**A target maximum zone-centre phonon frequency without LO shift among crystals of four elements**

Among 10 crystals of four elements, the aim is to find one whose maximum zone-centre phonon frequency without LO shift equals 775.1 cm⁻¹ to within 20.0 cm⁻¹. Candidates are calculated one after another with PBEsol in the unnamed plane-wave code.

For each candidate, the bulk modulus is known from earlier calculations and is given below.

```
candidate,bulk modulus (GPa)
Al2GaB2As5 (Imm2),90.42
ZrTi2WGe4 (I-4m2),135.57
Zn3Hg3Te4Se2 (P3m1),47.16
Sr2HfTiO6 (Amm2),146.62
Hg6Te3SeS2 (P31m),46.94
ZnInAsTe (R3m),52.31
Zr4PdPt3Ge4 (P-43m),154.58
Ta2WMoN4 (Pmm2),375.32
Ge2SnTe2Se (Cm),41.95
MnInAsSe (R3m),53.51
```

Among crystals of four elements, a higher bulk modulus mostly goes with a higher maximum zone-centre phonon frequency without LO shift, according to earlier results. The search makes use of this. The calculation for Al2GaB2As5, taken first, yields 604.4 cm⁻¹. Too low a value calls for a higher bulk modulus, so Sr2HfTiO6 (146.62 GPa) follows. It gives 778.0 cm⁻¹. This crystal fulfils the condition, which concludes the search.